**Search for a given formation energy among crystals that contain magnesium**

This entry seeks, among 10 crystals that contain magnesium, one with a formation energy of -2.4035 eV/atom, within 0.0900 eV/atom. The formation energy is calculated for one candidate at a time with MACE-MPA-0 in MACE. Below, the volume per atom of each candidate is given as found in earlier calculations.

```
candidate    structure  volume per atom (Å³)
BaMgC2O6          R-3c                12.831
Mg3ZnHg2O6          C2                14.051
MgCuO2          P2_1/m                10.458
LiMg7            P-6m2                22.436
Mg7Mn            Fm-3m                21.461
MgSiN2            P3m1                11.033
Mg5CuO6           Cmmm                 9.643
MgZn2Te2Se          Cm                29.162
Mg3Si2GeSb6       P31m                32.245
Mg3Au            P-6m2                21.265
```

The choice is guided by earlier results for crystals that contain magnesium: those with a larger volume per atom mostly have a higher formation energy. A first calculation, for LiMg7, yields -0.0072 eV/atom. Too high a value calls for a smaller volume per atom. The candidate Mg5CuO6, with 9.643 Å³, is calculated next and gives -2.4511 eV/atom. This is the crystal the search was looking for, found after two runs.